Out of 14 crystals of space group Pm, we wanted the one whose density is 7.5 g/cm³, give or take 0.2 g/cm³. Each candidate was calculated in turn with PBE, using VASP 6.6.1.

For each candidate, the mean atomic mass is already known, as listed below.

| candidate | mean atomic mass (u) |
|---|---|
| ScAlB2N4 | 18.7 |
| Li2H2SO | 10.7 |
| Al5InN6 | 27.8 |
| Al3GaIn4As2P6 | 59.1 |
| ZrHfAs2P2 | 80.3 |
| CoNi2PtSi4 | 60.5 |
| SiGe5P8 | 45.6 |
| Al5GaSb2As3P | 58.7 |
| In2CuAg3Sn2 | 106.8 |
| Co3PdGe4 | 71.7 |
| ZrTi3Si3Ge | 49.0 |
| ZrTi3Si4 | 43.4 |
| ZnCdSn2O4 | 59.9 |
| Hg8Te3Se3S2 | 143.0 |

For crystals of space group Pm, earlier results suggest a trend: the mean atomic mass and the density tend to rise together, so those with a higher mean atomic mass mostly have a higher density. This guides which one to pick.

I started with Al5InN6, which gives 4.0 g/cm³.

Since the value falls short, the next candidate is ZrHfAs2P2, whose mean atomic mass of 80.3 u is higher. The result is 7.4 g/cm³.

This crystal is the answer, since its result is within the tolerance of the target.